# A target band gap among crystals of space group P2_1/c

Among 11 crystals of space group P2_1/c, I searched for one whose band gap is 1.91 eV to within 0.10 eV. Each candidate was calculated separately with PBEsol in GPAW 26.7.0.

The table below gives the mean nearest-neighbour distance of each candidate, taken from earlier calculations.

| candidate | mean nearest-neighbour distance (Å) |
|---|---|
| Pb2O3 | 2.18 |
| Sr2TaBiO6 | 2.14 |
| Sn2P2O7 | 1.65 |
| IrRuSe4 | 2.45 |
| Pt2SiGe | 2.44 |
| CuTe2I | 2.54 |
| YTaO4 | 2.01 |
| TiO2 | 1.92 |
| ZrHfSe4 | 2.62 |
| TaSN | 2.20 |
| WTeO6 | 1.90 |

I guide the choice by a trend seen in earlier results for crystals of space group P2_1/c: those with a larger mean nearest-neighbour distance mostly have a smaller band gap. Starting candidate: ZrHfSe4, result 0.00 eV. Since the value falls short of the target, I took Sr2TaBiO6, whose mean nearest-neighbour distance is smaller at 2.14 Å. The result was 0.00 eV. To bring the value up, I picked Sn2P2O7, with a smaller mean nearest-neighbour distance (1.65 Å), and got 3.21 eV. Linear estimate: mean nearest-neighbour distance of about 1.85 Å. Nearest remaining candidate: WTeO6, 1.90 Å. Result: 1.85 eV. This crystal is the one I was looking for.